Among 12 crystals of space group Cm, which one reaches a density of 4.01 g/cm³, within 0.09 g/cm³? Candidates are calculated one by one with PBEsol in VASP. Below is the mean atomic mass of each candidate, which is known in advance.

| candidate | mean atomic mass (u) |
|---|---|
| Sn3TeSe4S | 92.41 |
| MgHfAl4N6 | 32.90 |
| MnZnTe2 | 93.88 |
| ZnCd2HgSe4 | 100.83 |
| Ga3InP4 | 55.99 |
| Ge2Sb2Te4Se | 108.68 |
| GaInBiAs | 117.11 |
| AlGa4AsP4 | 50.47 |
| Cs4Sb3Cl3 | 100.33 |
| ScAl2InN4 | 33.72 |
| Li2HgSnSe3S | 75.27 |
| Li4Sn2SO5 | 31.44 |

For crystals of space group Cm, earlier results suggest that a higher mean atomic mass usually comes with a higher density, so the choice follows that trend.

For MnZnTe2, the first candidate, the calculation gives 5.45 g/cm³. To bring the value down, AlGa4AsP4 is next, as its mean atomic mass is lower (50.47 u). The result is 4.06 g/cm³. With 4.06 g/cm³, AlGa4AsP4 is within range of 4.01 g/cm³. In total it took two runs.